The target was a maximum zone-centre phonon frequency without LO shift of 209.66 cm⁻¹ for CuRh2Sn (Heusler), with a tolerance of 0.50 cm⁻¹, and the setting to find was the biaxial strain in the (001) plane. All runs used PBEsol in SIESTA. Runs were possible at 0, +1.2, +2.4 and +3.6 % and at no other settings.

Starting at 0 %, I got 212.35 cm⁻¹. The result from the first run, made at an end setting, was too high. Because no setting existed past that end, the search could only continue in one direction, and +1.2 % gave 209.71 cm⁻¹. Since that was close enough to 209.66 cm⁻¹, no further runs were needed.